Calculations with MACE-MPA-0 in MACE were used to find the share of Zn replaced by Mg that brings the formation energy of Zn2SnO4 (spinel) to -2.37 eV/atom within 0.04 eV/atom. Within this data set, the setting takes the values 0, 25, 50, 75 and 100 % only.

The initial calculation at 50 % yields -1.98 eV/atom. The value is too high. To determine the direction of change, a second run at 100 % was made, which gives -2.38 eV/atom. The result agrees with the target of -2.37 eV/atom within the tolerance, so no further runs were made. Exactly -2.37 eV/atom is expected at about 98.8 %, as interpolated between the runs.